Target: volume per atom of Ta2Co3Mo3 (Amm2) equal to 14.316 Å³, tolerance 0.030 Å³. Variable: pressure. Method: PBE. Program: Quantum ESPRESSO. Runs are available only at the following settings: 0, 3, 6 and 9 GPa.

First run: setting 0 GPa, result 14.502 Å³. The current result is too high. It is known that pressure lowers the volume per atom. Accordingly, 3 GPa is chosen next. Result: 14.313 Å³. The tolerance is met. No further runs are made.